Looking through crystals of three elements for a given minimum direct gap

The question is which of 8 crystals of three elements has a minimum direct gap of 5.5 eV, within 0.2 eV. I calculated the minimum direct gap for one candidate at a time, with SCAN in VASP. The structures were not relaxed with the method used here. That step was done with r2SCAN. This table lists the known mean atomic mass of every candidate.

| candidate | structure | mean atomic mass (u) |
|---|---|---|
| AlIn5N6 | P3m1 | 57 |
| CaCO3 | Ama2 | 20 |
| WTeO6 | Cmmm | 51 |
| MgSO4 | Cmcm | 20 |
| Cd3SeS2 | Imm2 | 80 |
| ZrHfO4 | P2_12_12 | 56 |
| ZrTiO4 | P2_1/m | 34 |
| Li2PtCl6 | Fm-3m | 47 |

Earlier results tell us something about crystals of three elements. When the mean atomic mass is higher, the minimum direct gap is mostly smaller. I relied on that. I started with ZrHfO4, which gives 4.9 eV. Too low, so I picked WTeO6, whose mean atomic mass is lower at 51 u. Its result is 1.5 eV. With WTeO6, the rule of thumb failed. Other factors besides mean atomic mass matter here. Since the target is undershot, the next candidate is CaCO3, whose mean atomic mass is lower at 20 u, and it returns 5.6 eV. That matches the target of 5.5 eV. The search ends with this crystal, after three runs.